This section seeks the thickness of a film with (001) faces for which VNi2 (Immm) attains a density of states near the Fermi level of 1.18 states/eV per atom, allowing a deviation of 0.04 states/eV per atom. The density of states near the Fermi level is calculated with PBEsol using VASP. Runs were possible at 3.8, 7.5, 11.3 and 15 Å only, and the discussion below is confined to these settings.

A first run is made at 7.5 Å, yielding 1.42 states/eV per atom. This value is above the target, and a single run does not reveal in which direction the setting should change. A second calculation is therefore made at 15 Å, giving 1.09 states/eV per atom. The results at 7.5 Å and 15 Å lie on either side of the target. Accordingly, 11.3 Å is calculated next, giving 1.20 states/eV per atom. The result agrees with the target of 1.18 states/eV per atom to within the tolerance, so no further runs are required.